The aim of this series of runs is to find the biaxial strain in the (010) plane at which the strain normal to the plane of HfTiGe2O8 (C2/m) reaches -1.14 %, within 0.10 %. Each run is a PET-OMat-S calculation in UPET. Runs can be carried out at -2, -1, +1 and +2 % and at no other settings.

The search begins at -2 %, where the result is 1.34 %. The value so far was too high, and since a crystal that is stretched in a plane usually gets thinner across it, the search moved to -1 %, which gave 0.64 %. A linear estimate from the last two runs places the target near +1.5 %, so the next run is made at the nearest available setting, +2 %. It yields -1.09 %. As this lies within the tolerance of the target, the search ended at this point.